Goal: the strain along [001] under uniaxial stress at which ZnCdO2 (P4/mmm) has a maximum zone-centre phonon frequency without LO shift of 467.4 cm⁻¹, within 2.0 cm⁻¹. Calculations with r2SCAN in the unnamed plane-wave code. Only 0, +1.2, +2.4 and +3.6 % are available as settings.

Start at 0 %, giving 491.5 cm⁻¹.

Too high at the first run, which used the outermost setting. The next run therefore uses +1.2 % and gives 466.9 cm⁻¹.

That meets the target of 467.4 cm⁻¹ within tolerance after two runs. Search complete.

Interpolated between the runs, the setting for exactly 467.4 cm⁻¹ is about +1.18 %.